Which of 12 crystals that contain indium has a mean nearest-neighbour distance of 2.025 Å, within 0.040 Å? We answer this by calculating the mean nearest-neighbour distance of one candidate after another with r2SCAN in VASP.

For each candidate, the mean atomic mass is available in advance, as listed below.

| candidate | mean atomic mass (u) |
|---|---|
| Ga2InCuO4 (P-6m2) | 47.7 |
| In2O3 (R-3) | 55.5 |
| Ga3In2Sb3P2 (Imm2) | 86.6 |
| GaIn6SbAs6 (R3m) | 95.0 |
| InGe (CsCl type) | 93.7 |
| Y2In3BN6 (Cm) | 51.4 |
| InBi (P2_1/m) | 161.9 |
| Al2In2Sb3N (Cmm2) | 82.9 |
| ScAl3In4N8 (Pm) | 43.6 |
| GaInCu2O4 (C2/m) | 47.0 |
| Al2GaIn5S8 (C2) | 59.6 |
| Nb4InC3 (P6_3/mmc) | 65.3 |

Earlier results for crystals that contain indium link a higher mean atomic mass to a larger mean nearest-neighbour distance in most cases, and the candidates are chosen accordingly.

The first candidate is In2O3, with a calculated mean nearest-neighbour distance of 2.124 Å. Since the result exceeds the target, the next candidate has a lower mean atomic mass. This is GaInCu2O4 (47.0 u), which gives 1.902 Å. Linear estimation from the last two results points to a mean atomic mass of about 51.7 u. We take Y2In3BN6, whose mean atomic mass of 51.4 u is the closest available, and obtain 2.004 Å. The search is thus complete after three runs, with this crystal as the result.